**The hunt for a set elastic constant C11 among crystals that contain vanadium**

There are 12 crystals that contain vanadium to choose from, and the target is an elastic constant C11 of 695 GPa, within 20 GPa. Each candidate gets its own HSE06 calculation in the unnamed code. The table below lists the volume per atom of each candidate, taken from earlier calculations.

```
candidate        volume per atom (Å³)
Ti3VC4 (I4/mmm)                 9.605
Nb2V (I4/mmm)                  16.290
VMo3 (Fm-3m)                   14.764
V2Al (I4/mmm)                  13.888
VMo (CsCl type)                14.067
V2Co (I4/mcm)                  12.169
Ta2VN3 (R32)                    9.967
NbVMo2 (P4/mmm)                15.298
V3Mo (P4/mmm)                  13.575
NbVMo2 (F-43m)                 15.271
VMo7 (P4/mmm)                  15.099
VN (WC type)                    8.276
```

For crystals that contain vanadium, earlier calculations suggest that the elastic constant C11 is mostly lower when the volume per atom is larger. The choice of candidates follows that trend. The first candidate is VMo, and its elastic constant C11 comes out as 416 GPa. Since the value is below the target, Ta2VN3 follows, its volume per atom of 9.967 Å³ being smaller. It returns 685 GPa. That matches the target of 695 GPa, so this crystal is the one sought.